This section searches 17 crystals that contain nitrogen for a minimum direct gap of 1.40 eV, with a tolerance of 0.20 eV. We compute the minimum direct gap of one candidate after another with SCAN in VASP 6.6.1. Before these calculations, we relax the crystal structures with PBE.

The table below gives the known mean atomic mass of each candidate.

\begin{tabular}{lr}
\hline
candidate & mean atomic mass (u) \\
\hline
YSc2N3 (P-3m1) & 37 \\
Si2N2O (Cmc2\_1) & 20 \\
Ge4SN4O (Cm) & 39 \\
ScAl2InN4 (P-42m) & 34 \\
Sc2InN3 (I4/mmm) & 41 \\
AlN (wurtzite) & 20 \\
Y3Sc3InN7 (R3m) & 44 \\
Hf4SN4O (Cm) & 82 \\
Sc7GaN8 (P2/m) & 31 \\
MgSiN2 (I-42d) & 20 \\
Sc3AlN4 (Pm) & 27 \\
YN (rock salt) & 51 \\
Si3N4 (Fd-3m) & 20 \\
Y3Sc3GaN7 (R3m) & 41 \\
AlGaIn2N4 (Cm) & 48 \\
AlIn3N4 (R3m) & 53 \\
Sc2AlIn2N5 (I4mm) & 42 \\
\hline
\end{tabular}

The choice of the next candidate follows a trend seen in earlier results for crystals that contain nitrogen: a higher mean atomic mass mostly comes with a smaller minimum direct gap.

We take AlN first and obtain a minimum direct gap of 4.68 eV. We are above the target and move to AlIn3N4, whose mean atomic mass of 53 u is higher. This gives 0.29 eV. The last two results, joined by a straight line, point to a mean atomic mass of about 45 u. Of the candidates left, Y3Sc3InN7 (44 u) comes closest, and its calculation returns 1.40 eV. The crystal therefore satisfies the condition, and the search stops here.